Search over pressure for Ca2N (R-3m). Target lattice parameter c: 18.0948 Å within 0.0300 Å. Each run is an LDA calculation in VASP 6.6.1. The available settings are 0, 1, 2 and 3 GPa. No others can be run.

At 0 GPa, the first calculation gives 18.7509 Å. Current value: too high. Since pressure usually shortens the lattice parameters, the search moves toward 1 GPa. The run at 1 GPa gives 18.4951 Å. By a straight line through the last two results, the target lies near 2.6 GPa. 3 GPa is the closest setting available. It yields 18.0771 Å. The value is within the tolerance. The target was 18.0948 Å. Runs made: three runs.